## Maximum gap near the Fermi level of point defects in crystals that contain magnesium: search for a target value

The task is to find which of 9 point defects in crystals that contain magnesium has a maximum gap near the Fermi level of 2.848 eV, within 0.070 eV. The maximum gap near the Fermi level is calculated for one candidate at a time with PBE in Quantum ESPRESSO.

Values of change in volume per atom for each candidate, from earlier calculations, are listed below.

| candidate | crystal structure | defect | change in volume (%) |
|---|---|---|---|
| Y2MgSe4 | spinel | 25% Hf | -3.428 |
| MgGeO3 | C2/c | 25% Li | -0.050 |
| MgZrN2 | R-3m | In-doped, cell of 28 atoms | 1.072 |
| MgCdC2O6 | R-3 | Ca-doped, cell of 40 atoms | 3.722 |
| Mg4SiGe | R-3m | 25% Li, +1.6% biaxial strain in the (0001) plane | -1.002 |
| MgSe | rock salt | P-doped, cell of 54 atoms | -0.273 |
| MgZnGeO4 | C2/m | 12.5% N | 0.548 |
| MgZnO2 | P-6m2 | Cl-doped, cell of 32 atoms | 5.668 |
| MgO | rock salt | 12.5% Bi | 15.317 |

The selection uses a trend from earlier results for point defects in crystals that contain magnesium: where the change in volume per atom is larger, the maximum gap near the Fermi level is mostly larger.

First run: P-doped MgSe, with a maximum gap near the Fermi level of 1.553 eV.

The result falls short of the target. The next candidate has a larger change in volume per atom: Cl-doped MgZnO2 (5.668 %), which gives 1.159 eV.

The result for Cl-doped MgZnO2 moved away from the target, contrary to the rule of thumb, so the change in volume per atom is not the only factor. The search continues. Since the value is below the target, MgO with 12.5% Bi is chosen next for its larger change in volume per atom of 15.317 %. It yields 2.821 eV.

With this result the target of 2.848 eV is met. This is the crystal sought.